## Which of the crystals of two elements has the wanted effective hole mass

This search goes through 12 crystals of two elements to find one with an effective hole mass of 0.896 mₑ within 0.040 mₑ. Candidates are calculated one by one using GLLB-SC in GPAW 26.7.0. Before running these calculations, we relaxed all structures with rev-vdW-DF2.

Earlier calculations give the minimum direct gap for each of the candidates, as listed below.

| candidate | structure | minimum direct gap (eV) |
|---|---|---|
| GeF2 | P2_12_12_1 | 6.741 |
| SnCl2 | Pnma | 5.194 |
| MoSe2 | P6_3/mmc | 1.803 |
| BAs | P-6m2 | 1.158 |
| Sn5O6 | P2_1/c | 3.094 |
| BN | Fmm2 | 7.234 |
| SiC | P6_3/mmc | 2.265 |
| WS2 | R3m | 2.269 |
| Si3H | P-3m1 | 2.074 |
| GeO | Cmc2_1 | 3.630 |
| MoSe2 | R3m | 1.862 |
| PbI2 | R-3m | 3.720 |

Earlier results for crystals of two elements show that those with a larger minimum direct gap mostly have a larger effective hole mass. We use this to guide the choice. The first candidate is WS2, and its effective hole mass comes out as 0.694 mₑ. Since the result is too low, the next candidate should have a larger minimum direct gap. We take Sn5O6 (3.094 eV) and get 0.857 mₑ. With this result, the crystal we were after has been found.